Here we search for the biaxial strain in the (10-10) plane that gives In4AsP3 (R-3m) a density of 6.229 g/cm³, within 0.008 g/cm³. Each run is a calculation with PBEsol in VASP. Only the settings -2.4, -1.6, -0.8 and 0 % can be used for the runs, so we have to pick from this list.

We start at −1.6 % and get 6.333 g/cm³. The value so far is too high. Since stretching a crystal usually lowers its density, the next run uses −0.8 %, and it gives 6.278 g/cm³.

The linear estimate from the last two runs is about −0.09 %. The closest setting we can use is 0 %, which gives 6.225 g/cm³. That is close enough to the target of 6.229 g/cm³, so the search stops here after three runs.

The table below lists every run described above, in the order in which it was made.

| strain (%) | density (g/cm³) |
|---|---|
| −1.6 | 6.333 |
| −0.8 | 6.278 |
| 0 | 6.225 |